At which share of Pd replaced by Ru does the volume per atom of Ni2Pd3PtSi3 (Amm2) reach 12.57 Å³, within 0.04 Å³? Calculations with PBEsol in VASP answer this. Only the settings 0, 33.3, 66.7 and 100 % are available for calculation.

The first run, at 66.7 %, gives 12.66 Å³.

We are above the target but cannot yet tell which way to move, so the next run uses 100 % and returns 12.44 Å³. The search ends without a match. Settings 66.7 % and 100 % sit next to each other and their results enclose the target of 12.57 Å³, but each falls outside the tolerance. The best available is 66.7 %, giving 12.66 Å³. Interpolating linearly between the two puts the target at roughly 80 %.